Question: at which pressure does the density of NbWO5 (I4mm) reach 4.702 g/cm³, within 0.010 g/cm³? Calculations with PBE in CP2K answer it. Only the settings 0, 1.5, 3, 4.5 and 6 GPa are available for runs.

A first run at 0 GPa yields 4.551 g/cm³. The result so far is too low. As pressure raises the density, the search moves to 3 GPa, which yields 4.656 g/cm³. A linear estimate from the last two runs gives about 4.3 GPa. The next run uses the nearest setting, 4.5 GPa, and gives 4.708 g/cm³. This lies within the tolerance of the target, so no further run is needed. Total: three runs.